We want the pressure that brings the mean nearest-neighbour distance of SiCO4 (C222_1) to 1.4229 Å, with a tolerance of 0.0006 Å. To find it, we run calculations with SevenNet-l3i5 in SevenNet 0.13.0 at several settings. Keep in mind that results can be obtained for 0, 5, 10 and 15 GPa only, so those are the settings we can check.

Run one is at 0 GPa and yields 1.4301 Å. The value so far is too high. Since pressure usually brings the atoms closer together, the next setting should be 10 GPa. It gives 1.4229 Å. This is within the tolerance, so the search ends here.